# Screening of crystals that contain molybdenum for a chosen density of states near the Fermi level

To find which of 16 crystals that contain molybdenum has a density of states near the Fermi level of 0.69 states/eV per atom within 0.03 states/eV per atom, I calculated the candidates one by one using the unnamed code at the r2SCAN level. I list below the mean nearest-neighbour distance of the candidates, as known from earlier calculations.

```
candidate   structure  mean nearest-neighbour distance (Å)
Zr2V2WMo         C2/m                                 2.77
MoGeC2           P3m1                                 1.98
MoGe            P2_13                                 2.49
TaWMoP3            R3                                 2.47
TiMo             Cmmm                                 2.66
WMoGe4         P4/mmm                                 2.67
Ti2NbRu4Mo       Pmmm                                 2.65
TaAlMoC         P-6m2                                 2.30
NiMoO3            R-3                                 1.96
HfMoN2           Pnnm                                 2.23
Nb2PtIrMo4         Pm                                 2.56
Ti3Al2Mo        P-3m1                                 2.69
TiMoSi           P3m1                                 2.51
NbNiWMo         F-43m                                 2.70
Hf3Al2MoN2       P3m1                                 2.36
VMo2SiC4         P3m1                                 1.96
```

In earlier results for crystals that contain molybdenum, those with a larger mean nearest-neighbour distance mostly had a higher density of states near the Fermi level. I relied on this when choosing the next candidate. I began with TiMo, which gave 1.12 states/eV per atom. As the result was above the target, the next candidate needed a smaller mean nearest-neighbour distance. TaAlMoC, with 2.30 Å, gave 0.40 states/eV per atom. From the last two results, a linear estimate pointed to a mean nearest-neighbour distance of about 2.44 Å. Among the remaining candidates, TaWMoP3 was closest, with 2.47 Å, and its result was 0.48 states/eV per atom. With the result too low, a larger mean nearest-neighbour distance was called for, and Ti2NbRu4Mo (2.65 Å) came next, giving 0.78 states/eV per atom. I estimated the required mean nearest-neighbour distance at about 2.60 Å with a straight line through the last two points. Nb2PtIrMo4, at 2.56 Å, was the closest match left and gave 1.02 states/eV per atom. The result for Nb2PtIrMo4 moved away from the target, against the rule of thumb, so the mean nearest-neighbour distance is not all that counts. With the result too high, a smaller mean nearest-neighbour distance was called for, and MoGe (2.49 Å) came next, giving 0.69 states/eV per atom. Its value matches the target of 0.69 states/eV per atom within the tolerance, so this is the crystal I was looking for.